The question was at which pressure the minimum direct gap of WO3 (P6/mmm) would reach 1.416 eV, within 0.008 eV, and we answered it with PBE calculations in VASP. Only the settings 0, 5, 10 and 20 GPa are admissible for the calculations.

We started at 20 GPa and got 1.514 eV. That first run, at the outermost setting, gave a value that was too high. Nothing lay past it, so we went the other way to 10 GPa, and the result was 1.462 eV. The linear estimate from the last two runs put the target at about 1.2 GPa, so we went to 0 GPa, the nearest available setting. That gave 1.363 eV. Going by a straight line through the two latest results, the target sat at roughly 5.4 GPa. The closest setting on offer was 5 GPa, which came out at 1.419 eV. This was close enough to 1.416 eV, so no further runs were needed.